# Finding the biaxial strain in the (100) plane that gives La2Pd3Pt3 (P-4m2) its target mean nearest-neighbour distance

This memo tracks a search: for La2Pd3Pt3 (P-4m2), what biaxial strain in the (100) plane brings the mean nearest-neighbour distance to 2.95 Å within 0.01 Å? Each run uses PET-OMAD-S in UPET. Keep in mind that the calculations can only be done at -2, -1, 0 and +1 %.

Our first run is at 0 %. It comes out at 2.93 Å. So far the result is too low. We know that stretching a crystal usually moves its atoms apart, so that points to +1 % as the next setting. It gives 2.95 Å. The search ends here, since this is within the tolerance. Total: two runs.